**The band gap of crystals of space group I-4m2 and a search for a target value**

There are 11 crystals of space group I-4m2 to choose from, and the one wanted has a band gap of 1.48 eV, to within 0.10 eV. Its band gap is found by calculations with PBE in FLEUR MaX-R8.1, done for one candidate after another. A separate method, PBEsol, was used to relax the crystal structures before these calculations were made.

The mean atomic mass of each candidate is already known and is listed in the table below.

```
candidate  mean atomic mass (u)
HfSiO4                       45
SiSn                         73
Ti2NiSi                      46
Ga3AsP2                      58
AlSb                         74
Mg2Zn3O5                     32
Al3As2P                      44
VWC                          82
LuTaO4                       70
Al2InN3                      35
NbAlO4                       31
```

Among crystals of space group I-4m2, the band gap has mostly been found to decrease as the mean atomic mass becomes higher in earlier results, so this helped decide which candidate to try next.

1. The search starts with NbAlO4, which gives 1.80 eV.
2. The result lies above the target, so Al2InN3 is tried next, as its mean atomic mass is higher (35 u). It gives 1.78 eV.
3. Since the result is above the target, a crystal with a higher mean atomic mass is chosen next. This is Al3As2P, whose mean atomic mass is 44 u, and it gives 1.46 eV.

This result is close enough to the target of 1.48 eV, so the search ends with this crystal after three runs.